The aim is to find the strain along [0001] under uniaxial stress at which GaAlAs2 (P3m1) has a basal-plane lattice thermal conductivity at 300 K of 35.0 W/(m K), within 0.1 W/(m K). The runs use PBEsol in GPAW 26.7.0. Runs can be made at 0, +1.2, +2.4 and +3.6 % only.

The first run, at +3.6 %, gives 32.3 W/(m K). A result that is too low at an extreme setting leaves settings on one side only. The search therefore continued with +2.4 %. This run gave 33.5 W/(m K).

By a linear estimate, the target lies at about +0.9 %. The run is made at +1.2 %, the nearest possible setting. It yields 34.4 W/(m K). The last two runs define a straight line. It meets the target at about +0.4 %. The next run is at 0 %, the nearest setting. The result is 34.9 W/(m K). This is within the tolerance, and the search ended.